The surface energy across films with (10-10) faces: finding a match to a target

We have 14 films with (10-10) faces and want one with a surface energy of 2.08 J/m², give or take 0.09 J/m². The surface energy is obtained from SevenNet-l3i5 calculations in SevenNet, for one candidate after another.

We already have the mean nearest-neighbour distance for each candidate from previous calculations:

```
candidate,crystal structure,film,mean nearest-neighbour distance (Å)
AlNi(10-10),R-3m,8.7 Å,2.435
ZnO(10-10),wurtzite,5.6 Å,1.903
Cu5Pt(10-10),P-3m1,4.5 Å,2.452
GaN(10-10),wurtzite,11.0 Å,1.914
BaCa2F6(10-10),P-3m1,3.5 Å,2.259
MgZnO2(10-10),R-3m,4.4 Å,1.917
Cr2C(10-10),P-3m1,7.3 Å,1.946
KAgBr2(10-10),P-3m1,7.3 Å,2.966
CdTe(10-10),P3_221,9.3 Å,2.803
Sc2CO(10-10),R-3m,4.6 Å,2.062
Zr3Te2S(10-10),R32,9.2 Å,2.734
AuPdSn2(10-10),P-3m1,3.7 Å,2.724
CsIBr2(10-10),R-3m,11.1 Å,2.969
Si5SnC6(10-10),P31m,4.8 Å,1.836
```

The choice is guided by what earlier results show for films with (10-10) faces, namely that a larger mean nearest-neighbour distance mostly comes with a lower surface energy.

The first candidate is Zr3Te2S(10-10), with a surface energy of 0.67 J/m². The value is below the target, so we turn to a crystal with a smaller mean nearest-neighbour distance. For Sc2CO(10-10), at 2.062 Å, the result is 2.04 J/m². That matches 2.08 J/m² within the tolerance, so this crystal is the one sought, found after two runs.